Among 10 niobium-doped crystals that contain zirconium, which one has a change in volume per atom of -0.73 %? The tolerance is 0.08 %. Candidates are calculated one after another with r2SCAN in VASP 6.6.1.

Earlier calculations provide one distance to the site's neighbours per candidate. The table lists these values.

<table>
<tr><th>candidate</th><th>crystal structure</th><th>defect</th><th>mean distance to neighbours (Å)</th></tr>
<tr><td>Zr</td><td>hcp</td><td>Nb-doped, cell of 36 atoms</td><td>3.173</td></tr>
<tr><td>Zr2CN</td><td>R-3m</td><td>Nb-doped, cell of 28 atoms</td><td>2.294</td></tr>
<tr><td>ZrW2</td><td>cubic Laves</td><td>Nb-doped, cell of 24 atoms</td><td>2.726</td></tr>
<tr><td>ZrAl3</td><td>Cu3Au type</td><td>Nb-doped, cell of 32 atoms</td><td>2.853</td></tr>
<tr><td>ZrB2</td><td>P6/mmm</td><td>Nb-doped, cell of 24 atoms</td><td>2.518</td></tr>
<tr><td>Zr3TiO8</td><td>I-42m</td><td>Nb-doped, cell of 48 atoms</td><td>2.172</td></tr>
<tr><td>ZrHfTiN3</td><td>P3m1</td><td>Nb-doped, cell of 24 atoms</td><td>2.235</td></tr>
<tr><td>ZrSi2</td><td>Cmcm</td><td>Nb-doped, cell of 30 atoms</td><td>2.769</td></tr>
<tr><td>Li2ZrTeO6</td><td>R3</td><td>Nb-doped, cell of 40 atoms</td><td>1.985</td></tr>
<tr><td>ZrTa4C5</td><td>R-3m</td><td>Nb-doped, cell of 40 atoms</td><td>2.280</td></tr>
</table>

For niobium-doped crystals that contain zirconium, earlier results link the distance to the site's neighbours and the change in volume per atom. Where the distance to the site's neighbours is larger, the change in volume per atom is mostly smaller. This guides the selection.

First, Nb-doped Zr2CN is calculated. The result is -0.97 %. This is too low. A crystal with a smaller distance to the site's neighbours is next: Nb-doped Zr3TiO8, with 2.172 Å. It gives -0.54 %. A straight line through the last two results puts the target at a distance to the site's neighbours of about 2.226 Å. Of the crystals left, Nb-doped ZrHfTiN3 comes nearest with 2.235 Å, and it gives 0.80 %. The result for Nb-doped ZrHfTiN3 moved away from the target, against the rule of thumb. So distance to the site's neighbours is not all that counts. As the value exceeds the target, a crystal with a larger distance to the site's neighbours is chosen next. This is Nb-doped ZrTa4C5, at 2.280 Å, and the result is -0.70 %. The tolerance is met by this crystal. The search took four runs in total.